We want to find the biaxial strain in the (100) plane that brings the minimum direct gap of Ba2ZnBiSb (Ima2) to 0.505 eV, give or take 0.007 eV, using PBE in Quantum ESPRESSO 7.5. Runs can be done at -1.2, 0, +1.2 and +2.4 %, but not at any setting in between or beyond.

A first calculation at 0 % yields 0.460 eV. Since the result is too low and the direction is not yet known, we make a second run at -1.2 %. The result is 0.412 eV. A linear estimate from the last two runs points to about +1.1 %. We use +1.2 %, the nearest setting we can run, and obtain 0.505 eV. This result is close enough, so no further runs are needed.